Calculations with PET-OMAD-S, performed in UPET 0.3.1, are used to determine the strain along [0001] under uniaxial stress at which Zr3Hf3Al6C10 (P-3m1) attains a mean nearest-neighbour distance of 2.1273 Å, to within 0.0009 Å. The set of settings at which calculations were possible is limited to -3, -2, -1 and 0 %.

The search begins at 0 %, where the value obtained is 2.1291 Å.

The search has so far produced a value that is too high. As stretching a crystal usually moves its atoms apart, the next run is made at −2 %, which returns 2.1204 Å.

The target falls between the values found at −2 % and 0 %. An intermediate setting, −1 %, is chosen next and gives 2.1247 Å.

Between the adjacent settings −1 % and 0 % the result passes the target of 2.1273 Å, but neither lies within the tolerance. The nearest result is that of 0 %, namely 2.1291 Å. By linear interpolation, the target would be reached at about −0.4 %.